Among 8 crystals of three elements, we search for one whose estimated Vickers hardness equals 5.9 GPa to within 0.4 GPa. Each candidate is calculated in turn with SevenNet-l3i5 in SevenNet.

As a starting point, the following table gives the volume per atom of each candidate, taken from earlier calculations.

| candidate | volume per atom (Å³) |
|---|---|
| Si3GeC2 (Cm) | 13.640 |
| In2AsN (P-4m2) | 21.535 |
| Ga3In2P5 (C2) | 22.946 |
| Al3SbAs2 (Cm) | 26.063 |
| AlGa2N3 (I-4m2) | 11.361 |
| Si7SnC8 (P3m1) | 11.188 |
| Si3Sn4C (P3m1) | 25.047 |
| B4AsP3 (Amm2) | 12.322 |

Among crystals of three elements, a larger volume per atom has mostly gone together with a lower estimated Vickers hardness in earlier results, and the search makes use of this.

A first calculation on Al3SbAs2 yields 4.0 GPa. This is too low, so a crystal with a smaller volume per atom is chosen next: Ga3In2P5, with a volume per atom of 22.946 Å³. It gives 5.7 GPa. That crystal meets the target within the tolerance, so the search concludes here, having taken two runs.